The pressure at which Al7Pt4Ir (P2/m) reaches a target volume per atom

We want to find the pressure at which the volume per atom of Al7Pt4Ir (P2/m) reaches 15.8 Å³, within 0.1 Å³. To answer this, we run calculations with PBE in VASP. Our runs are limited to the settings 0, 4, 8 and 16 GPa.

We begin with a run at 0 GPa, which gives 17.4 Å³. So far the result is too high. We know that pressure lowers the volume per atom. This points to 8 GPa, which yields 16.5 Å³. The last two runs suggest, by a straight line, that the target lies at about 14.2 GPa. We therefore run at 16 GPa, the closest available choice, and get 15.8 Å³. This lies within the tolerance of the target, so the search ends after three runs.